# Selecting one of the crystals of space group P4/mmm by its formation energy

Among 9 crystals of space group P4/mmm, one is sought whose formation energy lies within 0.100 eV/atom of -3.404 eV/atom. Each candidate is calculated in turn with MACE-MPA-0 in MACE.

The mean nearest-neighbour distance of each candidate is known from earlier calculations and is listed below.

```
candidate   mean nearest-neighbour distance (Å)
RuPbSO2                                  2.2660
Co2Pd                                    2.5173
AlInAu6                                  2.8874
CaTa3Pb2O9                               2.1733
Sr3ZrHf2O9                               2.2449
TaWSi4                                   2.6303
Sr3HfTi2O9                               2.1425
MgSnTeS                                  2.9135
Pb6TeSe2S3                               3.0502
```

The choice is guided by earlier results for crystals of space group P4/mmm: in most of them, a larger mean nearest-neighbour distance is accompanied by a higher formation energy.

1. The search starts with AlInAu6, which gives -0.147 eV/atom.
2. Too high. Moving to a smaller mean nearest-neighbour distance, the search takes CaTa3Pb2O9, whose mean nearest-neighbour distance is 2.1733 Å, and obtains -2.470 eV/atom.
3. The result exceeds the target. The next candidate therefore has a smaller mean nearest-neighbour distance: Sr3HfTi2O9 (2.1425 Å), which gives -3.357 eV/atom.

The result matches the target of -3.404 eV/atom, so this crystal is the one looked for, found after three runs.